The question is at which biaxial strain in the (0001) plane the density of MoSe2 (P6_3/mmc) reaches 7.090 g/cm³, within 0.010 g/cm³. It is answered by PBE+D3(BJ) calculations in VASP. No settings other than 0, +0.5, +1 and +1.5 % are accessible for the runs.

The first run is made at 0 %, and 7.120 g/cm³ is obtained. It is known that stretching a crystal usually lowers its density. With the current value too high, the search was therefore moved to +1 %, which gave 7.008 g/cm³.

The last two runs are joined by a straight line, which meets the target at about +0.27 %. The nearest setting, +0.5 %, gives 7.064 g/cm³. Between the neighbouring settings 0 % and +0.5 % the target of 7.090 g/cm³ is crossed, yet neither result falls within the tolerance. The best result, 7.064 g/cm³, was obtained at +0.5 %. If a straight line is drawn between the two results, 7.090 g/cm³ is reached at about +0.27 %.

For reference, all runs are collected below in the order in which they were made.

```
strain (%)  density (g/cm³)
0                     7.120
1                     7.008
0.5                   7.064
```